# Which of the titanium vacancies in crystals that contain silicon has the wanted defect formation energy

The task here is to find, among 12 titanium vacancies in crystals that contain silicon, a crystal whose defect formation energy is 2.2 eV within 0.4 eV. Each candidate is calculated in turn with PBE in VASP. Earlier calculations provide the outward shift of the neighbours of every candidate. These values are collected in the following table.

| candidate | crystal structure | defect | mean outward shift of neighbours (Å) |
|---|---|---|---|
| ZrTi3Si8 | C222 | Ti vacancy (site 1 of 2), cell of 23 atoms | 0.0 |
| Mg2TiSiO6 | R3 | Ti vacancy, cell of 39 atoms | 0.2 |
| Ti6Si2B | P-62m | Ti vacancy (14-fold site), cell of 26 atoms | 0.1 |
| Zr3Ti2Si3 | P6_3/mcm | Ti vacancy, cell of 31 atoms | 0.0 |
| ZrTiSi2 | Pmn2_1 | Ti vacancy, cell of 31 atoms | -0.1 |
| Ti5Nb3Si8 | Cmmm | Ti vacancy (site 3 of 3), cell of 31 atoms | -0.1 |
| Ti2SiGe | Pmmm | Ti vacancy (site 2 of 2), cell of 31 atoms | 0.0 |
| Ti5SiN8 | I-4 | Ti vacancy (site 1 of 2), cell of 27 atoms | 0.1 |
| TiSiC2 | R3m | Ti vacancy, cell of 27 atoms | 0.1 |
| Ti3TaSi2Ge2 | Pmmm | Ti vacancy (site 1 of 3), cell of 31 atoms | 0.0 |
| Zr2TiPtSi4 | Pm | Ti vacancy, cell of 31 atoms | 0.0 |
| ZrTi3Si4 | Pm | Ti vacancy (site 2 of 3), cell of 31 atoms | -0.1 |

We know from earlier results that, within titanium vacancies in crystals that contain silicon, a larger outward shift of the neighbours usually comes with a higher defect formation energy, and we let this guide the choice.

The search opens with the Ti vacancy in Ti5SiN8, which gives 10.4 eV. The result lies above the target, and we therefore turn to a crystal with a smaller outward shift of the neighbours: the Ti vacancy in Ti5Nb3Si8, whose outward shift of the neighbours is -0.1 Å. It gives 2.0 eV. Since the result falls within the tolerance, the search ends with this crystal.